The density of crystals of space group P-3m1: a targeted search

Which of 11 crystals of space group P-3m1 has a density of 6.11 g/cm³, within 0.10 g/cm³? The density was calculated for one candidate at a time with PBE+D3(BJ) in GPAW.

The known mean atomic masses of the candidates are as follows.

```
candidate   mean atomic mass (u)
Zr5Se8S2                   76.80
WMoSe4                     99.28
Hf2TiSe2S4                 76.78
VReS4                      60.90
TaPt2Se2S4                 95.25
Zn2Ga2Se5                  73.90
TiSnSe4                    80.41
PtWSe2S2                  100.16
ZrSn3S8                    58.65
Mo2SeS3                    61.18
HfSn3S8                    65.92
```

Among crystals of space group P-3m1, a higher mean atomic mass has in earlier results mostly gone together with a higher density, and the search makes use of this.

1. A first calculation on PtWSe2S2 yields 8.76 g/cm³.
2. To lower the result, a candidate with a lower mean atomic mass is needed. Zn2Ga2Se5, at 73.90 u, gives 6.14 g/cm³.

This is the crystal that was looked for, and the search concludes after two runs.